### Adjusting pressure to reach a target lattice parameter a for BaMg2Sb2 (P-3m1)

The task is to find the pressure at which BaMg2Sb2 (P-3m1) has a lattice parameter a of 4.6584 Å, to within 0.0070 Å. I use PBEsol in Quantum ESPRESSO for the runs. The available settings are 0, 1.5, 3 and 4.5 GPa. I cannot run the calculation at any other value.

Starting at 4.5 GPa, I get 4.6203 Å. So far the result has been too low. Pressure usually shortens the lattice parameters, which is why I chose 1.5 GPa for the next run. The result was 4.7059 Å. Drawing a straight line through the last two points, I expect the target at about 3.2 GPa. The run at 3 GPa, the nearest setting, gives 4.6603 Å. This result is close enough to the target of 4.6584 Å, and I end the search after three runs.

The following table gives the complete sequence of runs, in the order I ran them.

```
pressure (GPa)   a (Å)
4.5             4.6203
1.5             4.7059
3               4.6603
```